**Matching a required transverse speed of sound within crystals that contain titanium**

Of 12 crystals that contain titanium, which reaches a transverse speed of sound of 2.4 km/s, within 0.1 km/s? Calculations with PET-OMAD-S in UPET answer this, one candidate at a time. The table gives the mean nearest-neighbour distance of every candidate from earlier calculations.

```
candidate  structure  mean nearest-neighbour distance (Å)
ZrTiVN3        P-3m1                                 2.12
Ti2TaB6         R-3m                                 1.96
Ti3GaN4        Pm-3m                                 2.11
Ti5Se2S2        C2/m                                 2.47
TiW4            I4/m                                 2.72
Hf4Ti2CN5      P-3m1                                 2.20
Ti2TaW3         P3m1                                 2.71
TiNb2Al9        C2/m                                 2.70
TiTaSiC3        C222                                 1.96
HfTi2C3       I4/mmm                                 2.13
LuTiRu2      Heusler                                 2.74
ZrTiV2Si8       C222                                 2.51
```

For crystals that contain titanium, earlier results link a larger mean nearest-neighbour distance to a lower transverse speed of sound in most cases. The choice follows this rule.

First candidate: ZrTiV2Si8. Its transverse speed of sound comes out as 4.8 km/s. The value lies above the target, so TiW4 is chosen for its larger mean nearest-neighbour distance, 2.72 Å. It yields 2.4 km/s. With 2.4 km/s, TiW4 meets the target.